## Finding the pressure that gives MgB2 (P6/mmm) the lattice parameter a we want

We run SIESTA with WC on MgB2 (P6/mmm) and change the pressure until the lattice parameter a lands on 3.0013 Å, within 0.0040 Å. The runs are limited to 0, 5, 10 and 20 GPa, and nothing in between.

The first run, at 10 GPa, gives 3.0406 Å.
Right now we are too high. Here the physics helps: pressure usually shortens the lattice parameters. That points us to 20 GPa, which gives 3.0027 Å.
We now hit 3.0013 Å within the tolerance, which finishes the search after two runs.